We seek the share of Si replaced by Hf at which Si3GeO8 (C2/m) has a formation energy of -3.04 eV/atom, to within 0.03 eV/atom. The answer comes from SevenNet-0 calculations run in SevenNet. The accessible settings are limited to 0, 33.3, 66.7 and 100 %.

The first setting tried is 66.7 %. It gives -2.77 eV/atom. Since the value is too high and one run gives no trend, a further run follows at 33.3 %. It gives -2.52 eV/atom. The direction of the last step was wrong. The search turns to 100 %, which yields -3.05 eV/atom. This lies within the tolerance of the target, and the search ends.